# A crystal with the wanted effective electron mass, picked from crystals that contain indium

Task: among 9 crystals that contain indium, find one with an effective electron mass of 0.39 mₑ to within 0.01 mₑ. Candidates are calculated one after another with PBE in GPAW 26.7.0. All geometries had been relaxed with PBEsol before this step. Earlier calculations give the band gap for all candidates, collected in this table.

| candidate | structure | band gap (eV) |
|---|---|---|
| ScIn3N4 | Cm | 0.8 |
| GaInBi2O6 | P-6m2 | 1.3 |
| RbInS2 | I-42d | 2.0 |
| Al3InSb2As2 | Pmm2 | 0.4 |
| LuGa2InO6 | Cm | 2.0 |
| InBN2 | P3m1 | 0.8 |
| YInH6O6 | P-6 | 3.1 |
| InSnBr3 | Pnma | 1.8 |
| Na6InAuS4 | R-3 | 1.0 |

The choice is guided by earlier results for crystals that contain indium, where a larger band gap mostly came with a larger effective electron mass.

1. We started with ScIn3N4. Its effective electron mass comes out at 0.13 mₑ.
2. That falls short. Trying a larger band gap with InSnBr3 (1.8 eV) gives 0.33 mₑ.
3. Too low, so we chose RbInS2, with a larger band gap of 2.0 eV. It gives 0.33 mₑ.
4. Below target. Next is YInH6O6, with a larger band gap (3.1 eV). Result: 0.39 mₑ.

This one fits 0.39 mₑ within the tolerance, so the search ends here after four runs.